### Searching crystals of four elements for a given longitudinal speed of sound

In this exercise I search 14 crystals of four elements for a longitudinal speed of sound of 4.2 km/s, within 0.2 km/s, calculating one candidate at a time with SevenNet-0 in SevenNet 0.13.0. The mean atomic mass of each candidate is already known and listed below.

| candidate | mean atomic mass (u) |
|---|---|
| In4SbAsP2 (P-42m) | 90 |
| ZrHf2NbN4 (P2/m) | 75 |
| Zr2SiSnO8 (Pmmm) | 38 |
| Nb8Ni2SiSn (P422) | 84 |
| AlGa2InSb4 (R3m) | 96 |
| Ba2TiTaO6 (P4/mmm) | 60 |
| Li2V3MnO8 (R3m) | 25 |
| Sr2ZrHfO6 (P4mm) | 54 |
| TiMoSi2Ge2 (F222) | 58 |
| SiGeSnO6 (P1) | 35 |
| TiNbV2O8 (Immm) | 31 |
| FeCo3Ni3Pd (P-4m2) | 64 |
| BaSrPb2O6 (Cmmm) | 74 |
| NbAlMoC (P-6m2) | 57 |

In earlier results for crystals of four elements, the mean atomic mass and the longitudinal speed of sound mostly move in opposite directions: a higher mean atomic mass usually means a lower longitudinal speed of sound. I let this guide the search. My first calculation is for Sr2ZrHfO6, which gives 6.2 km/s. Too high. The next candidate should have a higher mean atomic mass, so I pick In4SbAsP2 (90 u), which gives 3.6 km/s. By a straight line through the two latest results, the target should lie at a mean atomic mass near 82 u. The remaining crystal closest to this is Nb8Ni2SiSn (84 u). Its result is 5.4 km/s. At this point I have to report that the search found nothing. From the rule I followed and the results collected, the mean atomic mass of the wanted crystal should lie between 84 u and 90 u. No candidate still on my list has a mean atomic mass in that range. For comparison, the closest result was In4SbAsP2's, 3.6 km/s.